To find, among 13 crystals that contain gallium, the one with a formation energy of -1.123 eV/atom, within 0.050 eV/atom, I calculated the candidates one by one using LDA in the unnamed code.

From earlier calculations, the volume per atom of each candidate is already known, as the table below shows.

| candidate | volume per atom (Å³) |
|---|---|
| Ga2In2Sb3F3 (R3) | 21.24 |
| Ga2In2Sb3P (P-42m) | 28.24 |
| ScAlGaInO6 (Cm) | 10.61 |
| GaBi (NiAs type) | 24.93 |
| Ga2In2Sb3P (Cmm2) | 28.23 |
| Sc2GaCo (P4/mmm) | 15.78 |
| GaAl3N4 (Amm2) | 10.87 |
| Ga2AsP (Ima2) | 20.75 |
| Ga3AlN4 (Amm2) | 11.33 |
| GaAuTeSe (I2_12_12_1) | 25.99 |
| AlGa4In3P8 (R3m) | 21.53 |
| AlGa5As3P2N (Cm) | 18.89 |
| AlGa2InSb3As (Cm) | 27.69 |

Earlier results for crystals that contain gallium show that those with a larger volume per atom mostly have a higher formation energy, and I used this to guide the choice.

I started with Ga2In2Sb3P (P-42m), whose formation energy came out at -0.101 eV/atom. This was too high, which called for a smaller volume per atom. I chose AlGa5As3P2N at 18.89 Å³, and the result was -0.361 eV/atom. That is too high, so next I took a crystal with a smaller volume per atom: Ga3AlN4, whose volume per atom is 11.33 Å³. It gave -0.942 eV/atom. To bring the value down, the next candidate needed a smaller volume per atom, so I took ScAlGaInO6 (10.61 Å³), which gave -2.729 eV/atom. Being too low, the result pointed to a crystal with a larger volume per atom. That was GaAl3N4, at 10.87 Å³, with a result of -1.421 eV/atom. We have now finished five runs without finding a suitable crystal. Taken together, the search rule and the results suggest a volume per atom somewhere between 10.87 Å³ and 11.33 Å³, with -1.123 eV/atom as the value we were after, but there is no candidate left to try in that range. For reference, the closest value came from Ga3AlN4, which gave -0.942 eV/atom.